## Screening the minimum direct gap of crystals of space group I4/m

The search covers 9 crystals of space group I4/m, looking for a minimum direct gap of 1.0 eV with a tolerance of 0.1 eV. Each candidate is calculated separately with optB88-vdW in VASP. The calculations rest on structures relaxed earlier with PBEsol.

The search can draw on the mean atomic mass, which is known for every candidate:

```
candidate	mean atomic mass (u)
Sr2ZrSnO6	48.12
Sr2HfTiO6	49.76
Sr2ZrTiO6	41.03
B2Te5	94.23
In2Te5	123.95
ZrSnPb2O6	72.03
Ca2ZrSnO6	38.61
Ga2Te5	111.06
Sr2TiSnO6	43.78
```

Earlier results for crystals of space group I4/m show that those with a higher mean atomic mass mostly have a smaller minimum direct gap, and this guides the choice of candidates.

First, Ga2Te5 is calculated, giving a minimum direct gap of 0.7 eV.

This is too low, so a crystal with a lower mean atomic mass is next: B2Te5, with 94.23 u. It gives 0.9 eV.

This is the crystal that matches 1.0 eV, found after two runs.